Finding the share of Si replaced by Ge that gives Si3N4 (I-43d) the wanted effective electron mass

At which share of Si replaced by Ge does the effective electron mass of Si3N4 (I-43d) reach 0.615 mₑ, within 0.001 mₑ? We answer this with LDA calculations in CP2K. The workflow accepts only 0, 16.7, 50, 83.3 and 100 % as settings, so the answer has to come from this list.

The first run, at 0 %, gives 0.617 mₑ. We begin at the edge of the range and get a value that is too high. This leaves one direction open, so we continue with 50 % and obtain 0.537 mₑ. We take 16.7 % next, as the target lies between the values at 0 % and 50 %. This run gives 0.615 mₑ. That is within the tolerance, so no further runs are needed.